Picking one of the crystals of four elements by its maximum zone-centre phonon frequency without LO shift

Task: which of 9 crystals of four elements has a maximum zone-centre phonon frequency without LO shift of 613.8 cm⁻¹, within 20.0 cm⁻¹? We calculate the maximum zone-centre phonon frequency without LO shift with WC in SIESTA 5.4.2, one candidate at a time.

Earlier calculations provide one more number per candidate, the mean nearest-neighbour distance. See the table.

<table>
<tr><th>candidate</th><th>mean nearest-neighbour distance (Å)</th></tr>
<tr><td>KNaHI (P4mm)</td><td>2.6286</td></tr>
<tr><td>BaCuSeF (P4/nmm)</td><td>2.5606</td></tr>
<tr><td>CuBiNF (P3m1)</td><td>2.0407</td></tr>
<tr><td>TiNbCN (P4/mmm)</td><td>2.1733</td></tr>
<tr><td>Al2AgAsSe2 (I-4m2)</td><td>2.4777</td></tr>
<tr><td>CuAgPdBi (F-43m)</td><td>2.8472</td></tr>
<tr><td>GaInAsP (Pmm2)</td><td>2.4680</td></tr>
<tr><td>CaMg2BiP (P3m1)</td><td>2.7745</td></tr>
<tr><td>Na2PIO8 (P3)</td><td>1.7815</td></tr>
</table>

Which candidate comes next? For crystals of four elements, earlier results help. A larger mean nearest-neighbour distance there mostly means a lower maximum zone-centre phonon frequency without LO shift.

First we calculate BaCuSeF. Its maximum zone-centre phonon frequency without LO shift is 286.9 cm⁻¹. The result is too low. Next comes a crystal with a smaller mean nearest-neighbour distance. We take TiNbCN (2.1733 Å) and get 615.4 cm⁻¹. So this crystal is the one we wanted. We stop.